Matching a wanted shear modulus within crystals that contain carbon

Among 13 crystals that contain carbon, find one with a shear modulus of 36.9 GPa (tolerance 5.0 GPa). Calculations: MACE-MPA-0 in MACE, one candidate per run.

Previous calculations provide the formation energy for each candidate, listed below.

```
candidate           formation energy (eV/atom)
GePb4C3 (P-43m)                           1.19
Hf4Ti4CN7 (Amm2)                         -1.70
HfSi4C5 (I-4)                            -0.09
Ta2NbVC4 (P4/mmm)                        -0.59
TaNbC2 (Ama2)                            -0.23
Co6PtRuC2 (P4/mmm)                        0.16
TiNb4C2N3 (P-6m2)                        -0.72
HfTi2Nb3CN5 (Cm)                         -1.31
MoSi4C5 (P3m1)                           -0.11
LiGaC (P6_3/mmc)                          0.23
TaSi7C8 (R3m)                            -0.19
Al2CS (P-4m2)                            -0.60
Ga2InC2 (I4/mmm)                          0.87
```

Going by past results for crystals that contain carbon, those with a higher formation energy mostly show a lower shear modulus, and the candidate is chosen accordingly.

First candidate Co6PtRuC2, result 107.2 GPa. Above the target. A higher formation energy is tried with GePb4C3 (1.19 eV/atom), which gives 25.8 GPa. A linear estimate from the last two points gives a formation energy of about 1.05 eV/atom. Ga2InC2 (0.87 eV/atom) is nearest and gives 38.1 GPa. That is the one, so no further candidates need to be checked.